### A target band gap among crystals that contain magnesium

The question here is which of 12 crystals that contain magnesium has a band gap of 3.9 eV, within 0.2 eV. The band gap is calculated with r2SCAN in GPAW, one candidate at a time.

The mean nearest-neighbour distance of each candidate is known from earlier calculations and is listed below.

| candidate | structure | mean nearest-neighbour distance (Å) |
|---|---|---|
| NaMgSb | P4/nmm | 2.983 |
| K2MgCl4 | I4/mmm | 2.652 |
| Na2MgPb | P6_3/mmc | 3.139 |
| Lu2MgO4 | I4/mmm | 2.001 |
| MgPbS2 | I4/mcm | 2.648 |
| SrMg2As2 | P-3m1 | 2.782 |
| LuYMgOs | F-43m | 3.024 |
| Mg2TiSiO6 | Cm | 1.778 |
| LiMgCd | half-Heusler | 2.795 |
| MgCuSe2 | P-6m2 | 2.529 |
| MgCN2 | R-3m | 1.467 |
| MgSnAs2 | R3m | 2.580 |

Earlier results for crystals that contain magnesium show that those with a larger mean nearest-neighbour distance mostly have a smaller band gap. This guides the choice of the next candidate. For the first candidate, LiMgCd, the band gap comes out as 0.0 eV. Since the value falls short of the target, Mg2TiSiO6 was taken next because of its smaller mean nearest-neighbour distance of 1.778 Å. The result is 4.0 eV. This crystal is the one the search was for. It took two runs to find it.